Search over strain along [001] under uniaxial stress for a chosen transverse strain of GeSnO4 (Cmmm)

At which strain along [001] under uniaxial stress does the transverse strain of GeSnO4 (Cmmm) come to −0.47 %, within 0.10 %? The search answers this with PBEsol calculations in VASP 6.6.1. Calculations are available only at -3, -1.5, +1.5 and +3 %.

At +3 %, the first run gives −1.02 %. A result that is too low calls for a change of setting. The change is chosen because a crystal that is stretched in one direction usually shrinks across it. −1.5 % is taken next. It yields 0.53 %.

A linear estimate gives about +1.4 %. The run is made at +1.5 %, as close as the settings allow. The result is −0.52 %. This value is close enough to the target. The search is complete.